Band gap screening across crystals that contain zinc

The task is to find which of 12 crystals that contain zinc has a band gap of 4.12 eV, within 0.10 eV. Single-candidate runs with HSE06 in VASP 6.6.1 are used. The calculations used structures previously relaxed with r2SCAN. The following table gives the mean atomic mass, known beforehand, for every candidate.

| candidate | structure | mean atomic mass (u) |
|---|---|---|
| MgZnS2 | P4/mmm | 38.45 |
| Zn4TeSe2S | P1 | 72.39 |
| ZnCdTeSe | Pmm2 | 96.09 |
| Zn4PbSe2S3 | I4mm | 72.28 |
| Mg3ZnS4 | P-43m | 33.32 |
| ZnCd2Hg3Te3S3 | Cm | 114.25 |
| Zn3CdTe4 | Pmm2 | 102.37 |
| Zr10ZnCdPb6 | P-31m | 129.62 |
| ZnO | wurtzite | 40.69 |
| ZnAl2In2CdO8 | Imm2 | 42.10 |
| Zn2CdSe3 | P3m1 | 80.01 |
| ZnIn2SnSb4 | I-42m | 112.60 |

For crystals that contain zinc, earlier results indicate that the band gap is mostly smaller when the mean atomic mass is higher. This is used to select candidates.

ZnAl2In2CdO8 is taken first. Result: 3.37 eV. The value is below the target. The next candidate, Mg3ZnS4, has a lower mean atomic mass (33.32 u) and gives 4.12 eV. This meets the target within the tolerance, and the search among the crystals ends here.